# Finding the shear strain between [100] and [001] that gives FeNi (P4/mmm) its wanted mean nearest-neighbour distance

For FeNi (P4/mmm), we search for the shear strain between [100] and [001] that yields a mean nearest-neighbour distance of 2.4302 Å within 0.0010 Å, running EAM calculations in LAMMPS 22 Jul 2025. Runs are available at 0, +1.12, +2.25 and +3.38 % and at no other settings.

A first run at +2.25 % returns 2.4106 Å. We need a second point to find the direction, as the result is too low. At +3.38 %, the calculation yields 2.4009 Å. The linear estimate from the last two runs points to about 0.0 %. We run the nearest available setting, 0 %, and obtain 2.4299 Å. This meets the target of 2.4302 Å within the tolerance, so no further runs are needed.